Finding the biaxial strain in the (0001) plane that gives In2CuGeO6 (P-6m2) a target volume per atom

Search over biaxial strain in the (0001) plane for In2CuGeO6 (P-6m2), target volume per atom 12.36 Å³ within 0.02 Å³, using CHGNet 0.3.0 in the chgnet package. Only -2.4, -1.2, 0, +1.2 and +2.4 % are available as settings.

First run at 0 %: 12.09 Å³.

Value too low. Because stretching a crystal usually gives it more volume, the search moves to +2.4 %. Result: 12.35 Å³.

That meets the target of 12.36 Å³ within tolerance after two runs. Search complete.